Among 8 crystals of space group P4/mmm that contain silicon, one is sought whose elastic constant C44 equals 36 GPa within 3 GPa. The candidates are calculated one after the other with PBE in CP2K.

The mean nearest-neighbour distance of each candidate is known from earlier calculations and is listed below.

| candidate | mean nearest-neighbour distance (Å) |
|---|---|
| Ta2SiC | 2.41 |
| Pd2SiGe | 2.71 |
| Hf2SiC | 2.51 |
| ZrSiCN | 2.17 |
| FeSi2 | 2.35 |
| TiNiSi2 | 2.60 |
| CoRuSi2 | 2.46 |
| CoIrSi2 | 2.46 |

Among crystals of space group P4/mmm that contain silicon, the elastic constant C44 has in earlier results mostly fallen as the mean nearest-neighbour distance rises, and the search is guided accordingly. Starting with CoIrSi2, the calculated elastic constant C44 is 81 GPa. Since the value is too high, a candidate with a larger mean nearest-neighbour distance is chosen, namely Pd2SiGe (2.71 Å). The calculation gives 24 GPa. A straight line through the last two results puts the target at a mean nearest-neighbour distance of about 2.66 Å. Of the crystals left, TiNiSi2 comes nearest, with 2.60 Å. It gives 37 GPa. This lies within the tolerance, and the crystal is accordingly the one sought.